## Tuning the film height of CrMoGe2Te6 (single layer) by biaxial strain in its plane

This section asks which biaxial strain in its plane gives CrMoGe2Te6 (single layer) a film height of 3.38 Å, within 0.01 Å, and answers it with PET-OMat-S calculations in UPET. Calculations can be done at -2, -1, 0, +1 and +2 % and at no other setting.

A first calculation at +1 % yields 3.43 Å.

The result exceeds the target, and a single run gives no direction. A second run at +2 % yields 3.38 Å.

With this value the target of 3.38 Å is met, and no further run is needed.